## Screening films that contain magnesium for a given surface energy

This section looks for a surface energy of 0.727 J/m², within 0.080 J/m², among 10 films that contain magnesium. We compute the surface energy of each candidate separately, with SevenNet-0 in SevenNet 0.13.0. Earlier calculations provide the mean nearest-neighbour distance for each candidate, as listed in the table.

```
candidate           crystal structure    film  mean nearest-neighbour distance (Å)
Mg2Cd3Te5(11-20)                  R3m   9.2 Å                                2.787
Mg3ZnO4(11-20)                   R-3m   4.5 Å                                2.043
MgPb(100)                        Pmma  10.7 Å                                3.203
MgZnO2(110)                    P4/mmm   6.4 Å                                2.134
MgTe(10-10)                  wurtzite   4.0 Å                                2.766
MgZn2O3(010)                     Imm2   9.7 Å                                1.952
MgAl(10-10)                      R-3m  10.5 Å                                2.842
Mg2ZnO3(11-20)                  P-3m1   6.0 Å                                2.011
Mg2Zn3Se2S3(11-20)                R3m   7.9 Å                                2.372
MgB2(11-20)                    P6/mmm   6.1 Å                                1.904
```

In earlier results for films that contain magnesium, the mean nearest-neighbour distance and the surface energy mostly move in opposite directions. A larger mean nearest-neighbour distance thus points to a lower surface energy. This guides the choice. First comes MgTe(10-10). Its result is 0.243 J/m². This is too low. So a crystal with a smaller mean nearest-neighbour distance is next: Mg2Zn3Se2S3(11-20), with a mean nearest-neighbour distance of 2.372 Å. It gives 0.417 J/m². This lies below the target. We therefore try MgZnO2(110), whose mean nearest-neighbour distance is smaller, at 2.134 Å. Its result is 0.738 J/m². This is the crystal that was sought.